The question addressed here is at which strain along [0001] under uniaxial stress the uniaxial stress of AlIn2N3 (P-3m1) comes to 4.730 GPa, allowing a deviation of 1.000 GPa. Calculations with PET-MAD-S 1.6, run in UPET, are used to answer it. Calculations in this data set can be run only at -2.4, -1.2, +1.2 and +2.4 %, and no intermediate settings are available.

The initial run is made at +2.4 % and gives 9.829 GPa. The result up to here was too high. Given that more stretching needs more tensile stress, the appropriate next setting was +1.2 %, and it gave 4.960 GPa. This meets the target of 4.730 GPa within the tolerance, and the search stopped after two runs in total.